## Searching crystals of space group F-43m for a target band gap

Which of 13 crystals of space group F-43m has a band gap of 7.7 eV, within 0.3 eV? The band gap is calculated with HSE06 in the unnamed plane-wave code, one candidate at a time. Before these calculations, all structures had been relaxed with PBE.

Each candidate's mean atomic mass is known in advance and listed below.

| candidate | mean atomic mass (u) |
|---|---|
| NbTeS | 84.2 |
| BaCaNbFeO6 | 42.2 |
| BeSO4 | 17.5 |
| TaTeS | 113.5 |
| BaHfTiSnO6 | 57.8 |
| NaSrLaTeO6 | 47.3 |
| BaSrHfTiO6 | 54.7 |
| SrLaCuTeO6 | 51.4 |
| KSrLaTeO6 | 48.9 |
| CaSO4 | 22.7 |
| KNaTaAsO6 | 41.4 |
| MoTeS | 85.2 |
| CuSO4 | 26.6 |

Earlier results for crystals of space group F-43m show that a higher mean atomic mass mostly goes with a smaller band gap. This guides the choice.

Candidate one is CuSO4, at 0.0 eV. Below the target. Next is BeSO4, whose mean atomic mass is lower at 17.5 u, giving 7.8 eV. This is the crystal the search was looking for.